The aim was to find the strain along [010] under uniaxial stress at which the density of Cd2TeSe (Cm) reached 5.437 g/cm³, within 0.005 g/cm³. This was done with PBE calculations in GPAW 26.7.0. Only the settings -3, -1.5, 0, +1.5 and +3 % were available for the runs.

A first run was made at 0 % and gave 5.485 g/cm³. At this stage the result was too high. It is known that stretching a crystal usually lowers its density, so the search moved to +3 %. There the value was 5.438 g/cm³. This met the target within the tolerance, which concluded the search.